Among 12 films that contain gallium, we look for one whose ionisation energy comes to 7.021 eV within 0.080 eV, calculating the ionisation energy with HSE06@PBE in GPAW for one candidate after another. Before these calculations were made, the structures had been relaxed with a different method, PBEsol. As a starting point, the following table lists the band gap for each candidate, as known from earlier calculations.

```
candidate         crystal structure    film  band gap (eV)
GaPO4(100)                      I-4   9.9 Å           5.14
GaBP2(11-20)                   P3m1   5.2 Å           0.72
Ga4SbAsP2(010)                   Cm   4.0 Å           2.20
Al2GaAs2P(11-20)               P3m1   5.9 Å           0.96
Y2AlGaN4(010)                    Cm   5.2 Å           2.18
Al2GaInO6(10-10)              P-3m1   5.5 Å           3.33
SrLaGaO4(100)                  I4mm   9.6 Å           4.10
Al3Ga2InAs6(010)                 Cm  12.2 Å           1.54
Li3AlGa2O6(010)                C2/m  13.0 Å           4.43
AlGaInAs3(010)                   Cm   6.2 Å           0.91
Ga3As2P(100)                 Pmn2_1   4.0 Å           2.33
Ga3AsP2(010)                   Imm2   5.8 Å           0.74
```

Among films that contain gallium, a larger band gap has mostly gone together with a higher ionisation energy in earlier results. The search makes use of this tendency. The first candidate is SrLaGaO4(100), whose ionisation energy comes out as 5.618 eV. This is too low, so a crystal with a larger band gap comes next: GaPO4(100), whose band gap is 5.14 eV. It gives 9.872 eV. The last two results, read as a straight line, place the target at a band gap of about 4.44 eV. This points to Li3AlGa2O6(010), the nearest of the remaining candidates at 4.43 eV, which gives 7.069 eV. This meets the target 7.021 eV within the tolerance, and the search among the crystals concludes after three runs.